**Searching among crystals that contain lithium for a chosen shear modulus**

Among 11 crystals that contain lithium, I looked for one with a shear modulus of 16 GPa within 3 GPa, calculating the shear modulus with PET-OMat-S in UPET 0.3.1 for one candidate at a time. Table 1 lists the volume per atom of each candidate, taken from earlier calculations.

```
candidate	structure	volume per atom (Å³)
Li2IrOsO6	R3	10.04
Li4Mg3Bi	Im-3m	20.44
LiNbTeO6	R3	11.86
LiFePd2O4	C2/m	11.28
LiPdPt3	P2_1/m	14.88
LiAg3Cl4	P-43m	25.84
Li4Se3S	P3m1	18.69
Li2MnZnO4	P-6m2	10.57
LiFeF4	Cmmm	11.41
Li2CuSn	F-43m	15.58
LiFe3Co3Si4	R3m	11.56
```

Earlier results for crystals that contain lithium show that those with a larger volume per atom mostly have a lower shear modulus. I used this trend to guide the choice of candidates.

1. I started the search with Li2CuSn, whose shear modulus came out as 32 GPa.
2. The result lies above the target, which calls for a larger volume per atom. I took Li4Se3S, at 18.69 Å³, and its calculation gave 14 GPa.

This crystal is therefore the one I was looking for.